Target minimum direct gap among crystals that contain arsenic

The minimum direct gap was to come to 1.87 eV, within 0.07 eV, for one of 11 crystals that contain arsenic. The candidates were calculated singly with PBE in FLEUR MaX-R8.1.

For all candidates the mean atomic mass was known in advance:

```
candidate,mean atomic mass (u)
AlInAs2 (P-4m2),72.91
AlGa2As2P (Imm2),57.87
Al3As2P (P3m1),43.63
Al4Sb3As (P3m1),68.52
Ga3As2P (I-4m2),65.00
AlBAs2 (P-4m2),46.91
Al2AsP (P3m1),39.96
Ga4SbAsP2 (Pmm2),67.19
Al4As3P (Amm2),45.46
Al5As3P2 (R3m),42.16
Al2InAs2P (Imm2),58.27
```

For crystals that contain arsenic, a higher mean atomic mass had mostly gone with a smaller minimum direct gap in earlier results, and this was used to decide which candidate to try.

First, Al4As3P was calculated: 1.45 eV.

The result was too low. Next came Al2AsP, with a lower mean atomic mass of 39.96 u, which gave 1.86 eV.

This one fell within the tolerance and was taken as the result of the search for 1.87 eV.